### Crystals that contain cadmium screened by band gap

The aim is to find, among 9 crystals that contain cadmium, one with a band gap of 2.98 eV, within 0.08 eV. Candidates are calculated one after another with mBJ in VASP. Relaxation of the structures was done earlier, using PBE. For each candidate, the mean atomic mass is already available:

| candidate | mean atomic mass (u) |
|---|---|
| Cd4Te2SeS (R3m) | 102.0 |
| Cd4Hg2Se5S (P3m1) | 106.5 |
| CsRbCdSnI6 (Pm) | 121.1 |
| HfCd2PbO6 (I4/m) | 70.7 |
| MgCdSn2O6 (R3) | 47.0 |
| MgZn2CdSe4 (Pm) | 72.9 |
| ZnCd2Te3 (I-4m2) | 112.2 |
| Be4CdSe5 (I-4m2) | 54.3 |
| CaZnCd2O4 (P1) | 49.3 |

For crystals that contain cadmium, earlier results show that the band gap is mostly smaller where the mean atomic mass is higher. This helps in choosing which candidate to try.

First comes Cd4Hg2Se5S, with a band gap of 0.92 eV. Too low. The search moves to a lower mean atomic mass and takes MgCdSn2O6 (47.0 u). Its result is 3.44 eV. Joining the last two results by a straight line suggests a mean atomic mass of about 57.9 u. Be4CdSe5, at 54.3 u, is the nearest remaining candidate and gives 3.22 eV. By a linear estimate from the last two results, the target lies near a mean atomic mass of 62.3 u. The closest candidate left is HfCd2PbO6 (70.7 u). It gives 2.23 eV. Given the rule of the search and the results of four runs, the wanted mean atomic mass should be between 54.3 u and 70.7 u. No candidate that has not yet been tried has a value in that span, so the search ends without a match. The best result was 3.22 eV, for Be4CdSe5.